I sought, among 16 crystals of space group Pm, a crystal with a mean nearest-neighbour distance of 2.398 Å within 0.030 Å. The mean nearest-neighbour distance was computed with MACE-MPA-0 in MACE, one candidate at a time. The table below gives the mean atomic mass of every candidate, which was known before the search began.

```
candidate    mean atomic mass (u)
Si3P2N2                     24.89
Ga10SbAsP8                  57.09
BaSrTi2O6                   41.67
SiGe4SnN8                   39.24
ReMoSbS2                    93.61
Fe3NiCuPt                   80.81
MgZn3Se3S                   61.18
FeCo2Ni2Ru                  65.36
Al3InAs3P                   56.44
AlGa3P2N2                   40.76
Zr2HfTiSi4                  65.14
TaNbMo2As8                  88.76
ZrTaNbMo3C6                 60.42
HfTa3Si4                   104.21
Ni3RuSiGe3                  65.39
CoNi3Cu2Sn2                 74.94
```

In earlier results for crystals of space group Pm, the mean atomic mass and the mean nearest-neighbour distance have mostly risen together, a higher mean atomic mass going with a larger mean nearest-neighbour distance. I follow this trend in picking the next candidate.

For HfTa3Si4, the first candidate, I obtain 2.509 Å. This is too high, so I turned to a crystal with a lower mean atomic mass: TaNbMo2As8, whose mean atomic mass is 88.76 u. It gives 2.595 Å. With TaNbMo2As8 the value went the wrong way, against the expected tendency. Clearly the mean atomic mass does not settle the matter alone, and the search goes on. As the value is too high, I went on to CoNi3Cu2Sn2, whose mean atomic mass of 74.94 u is lower. The calculation gives 2.593 Å. Too high. The next choice is therefore Ga10SbAsP8, with a lower mean atomic mass of 57.09 u. Its result is 2.397 Å. That matches the target of 2.398 Å, and the search among the crystals is complete.